Suppose we want the uniaxial stress of ZrS3 (P2_1/m) to be 3.813 GPa, give or take 0.400 GPa. What strain along [010] under uniaxial stress is needed? Calculations with PET-OMat-S+D3(BJ), using UPET 0.3.1, will tell us. We are limited to a fixed set of settings here, namely -3, -1.5, +1.5 and +3 %, so no other values can be chosen.

The first run, at +1.5 %, gives 1.979 GPa. So far the value is too low. Since more stretching needs more tensile stress, the next setting to try is +3 %, which gives 3.785 GPa. That is close enough to the target of 3.813 GPa, and we can stop.